## Finding the biaxial strain in the (0001) plane at which NbInC2 (P6_3mc) reaches a target density

We look for the biaxial strain in the (0001) plane that brings the density of NbInC2 (P6_3mc) to 6.538 g/cm³ (tolerance 0.010 g/cm³), using PET-MAD-S 1.6+D3(BJ) in UPET. Runs are possible only at -4.5, -3, -1.5 and 0 %.

A run at 0 % opens the search with 6.324 g/cm³. The current result is too low. It is known that stretching a crystal usually lowers its density. This points to −3 %, which gives 6.442 g/cm³.

The last two runs, joined by a straight line, point to about −5.4 %. The next run, at −4.5 %, the nearest available setting, gives 6.543 g/cm³. With this result inside the tolerance, the search ends. It takes three runs in all.